# The strain along [001] under uniaxial stress required for a set density in Ti3CoPd2Ge3 (Amm2)

Which strain along [001] under uniaxial stress gives Ti3CoPd2Ge3 (Amm2) a density of 7.920 g/cm³, to within 0.005 g/cm³? Calculations with PET-MAD-S 1.6 in UPET 0.3.1 are used to find out. Consider only -2, -1, 0, +1 and +2 %, since runs at any other setting are not possible here.

The run at +2 % returns 7.826 g/cm³.

With the value too low, the next setting is chosen on the side indicated by the fact that stretching a crystal usually lowers its density. This is 0 %, and the result is 7.871 g/cm³.

Drawing a straight line through the last two results puts the target near -2.2 %. The closest setting available is -2 %. It gives 7.921 g/cm³.

The result is within the tolerance of the target value, so no further run is needed. The search took three runs.